Task: find the pressure at which the Fermi velocity of SrCoSO (Pmmm) reaches 3.306 ×10⁵ m/s, within 0.008 ×10⁵ m/s. We answer this with PBE calculations in CP2K. The available settings are 0, 2, 4 and 6 GPa. No other values can be used.

First we calculate at 0 GPa. This gives 3.211 ×10⁵ m/s. The result of the first run, at an end setting, is too low. This leaves settings on one side only. So 2 GPa is the next choice. It gives 3.308 ×10⁵ m/s. We are close enough to 3.306 ×10⁵ m/s now, so we stop. In total we made two runs. Between the runs, interpolation gives exactly 3.306 ×10⁵ m/s at about 1.96 GPa.